## Controlling the minimum direct gap of MgZnCl4 (C2/m) with the biaxial strain in the (100) plane: a worked exercise

Exercise: find the biaxial strain in the (100) plane for which the minimum direct gap of MgZnCl4 (C2/m) equals 4.109 eV to within 0.020 eV. We use LDA, as implemented in VASP. The geometries used here come from an earlier relaxation with PBE+D3(BJ). Runs are possible only at the settings -1.6, -0.8, 0, +0.8 and +1.6 %.

We begin at −0.8 %. The result is 4.335 eV. The value exceeds the target. We do not yet know the direction of change, so a second run is made at +0.8 %. The result is 4.122 eV. The tolerance is met. The search took two runs.